Finding the biaxial strain in the (001) plane that gives SrMnO3 (C222_1) a chosen band gap

At what biaxial strain in the (001) plane does the band gap of SrMnO3 (C222_1) reach 0.432 eV, to within 0.005 eV? We answer this with PBEsol calculations in GPAW. Since calculations could be done at -1.5, 0, +1.5 and +3 % only, the question must be answered among these values.

Starting at 0 %, we find 0.460 eV. We are above the target, but one result is not enough to fix the direction. A run at +3 % gives 0.532 eV. A straight line through the last two runs reaches the target at about -1.2 %. The nearest available setting is -1.5 %, which gives 0.429 eV. Since this is within the tolerance of the target value, the search is complete after three runs.